Setting the minimum optical phonon frequency of Li2TiF6 (P4_2/mnm) by adjusting the biaxial strain in the (001) plane

At which biaxial strain in the (001) plane does Li2TiF6 (P4_2/mnm) attain a minimum optical phonon frequency of 63.5 cm⁻¹ within 2.0 cm⁻¹? I address this question with PBEsol in Quantum ESPRESSO. Calculations were feasible at -4.5, -3, -1.5 and 0 % and at no other setting.

My first run, at 0 %, gives 72.9 cm⁻¹. I began at an extreme of the setting range and obtained a value above the target. That left settings on one side only, and I continued with -3 %, which yielded 53.3 cm⁻¹. A straight line through the last two runs reaches the target at about -1.4 %. The nearest available setting is -1.5 %, which gives 64.1 cm⁻¹. This is close enough to 63.5 cm⁻¹ to meet the tolerance, and I stopped there.